Target for this search: a minimum direct gap of 0.98 eV for Na2LiCo3O6 (C2/m), within 0.01 eV, set by choosing the biaxial strain in the (001) plane. The runs are done with PBE in Quantum ESPRESSO 7.5. Runs are possible only at the following settings: -3, -1.5, 0, +1.5 and +3 %.

At -3 %, the first result is 1.06 eV. Starting from an end setting gave a result that is too high. The search therefore proceeds in the one direction left open, to -1.5 %, where the result is 1.04 eV. A straight line through the last two runs reaches the target at about +3.0 %. The nearest available setting is +3 %, which gives 0.95 eV. The linear estimate through the last two points is about +1.5 %. At +1.5 %, the nearest setting available, the result is 0.98 eV. That is close enough to 0.98 eV, and the search stops after four runs.

Below, the runs described in this report are given in the order in which they were performed.

| strain (%) | minimum direct gap (eV) |
|---|---|
| -3 | 1.06 |
| -1.5 | 1.04 |
| 3 | 0.95 |
| 1.5 | 0.98 |